The question for WN (WC type) is at which pressure its lattice parameter c reaches 2.8761 Å, within 0.0020 Å. I am answering it with PET-MAD-S 1.6 calculations in UPET. Runs are possible only at 0, 4, 8 and 16 GPa, so the answer has to come from these settings.

I started at 0 GPa, which gives 2.8836 Å. The value so far was too high. Since pressure usually shortens the lattice parameters, I moved to 4 GPa, on the side this points to, and obtained 2.8755 Å.

Since this is within the tolerance, no further runs were needed. To reach exactly 2.8761 Å, the interpolated setting would be about 3.70 GPa.